## Finding the pressure at which YSc2InN4 (P4mm) reaches a set volume per atom

Goal: a volume per atom of 12.282 Å³ for YSc2InN4 (P4mm), within 0.030 Å³, by adjusting the pressure. All runs use PBE in VASP. The workflow only runs at a fixed set of settings, so I can choose among 0, 2.5, 5 and 7.5 GPa and no other values.

The first run, at 0 GPa, gives 12.816 Å³. The value so far is too high. Since pressure lowers the volume per atom, I moved to 2.5 GPa, which gave 12.631 Å³.

A straight line through the last two runs reaches the target at about 7.2 GPa. The nearest available setting is 7.5 GPa, which gives 12.302 Å³. That is within the tolerance, so the search stops here.